Objective: find the strain along [001] under uniaxial stress at which the volume per atom of Zr3HfO8 (P-4m2) reaches 11.61 Å³ within 0.02 Å³. Each run is a PBE calculation in Quantum ESPRESSO 7.5. Runs are available only at the following settings: 0, +1.2, +2.4 and +3.6 %.

The initial calculation at 0 % yields 11.49 Å³.

The current result is too low. It is known that stretching a crystal usually gives it more volume. Accordingly, +1.2 % is chosen next. Result: 11.61 Å³.

The search is terminated: the tolerance is satisfied after two runs.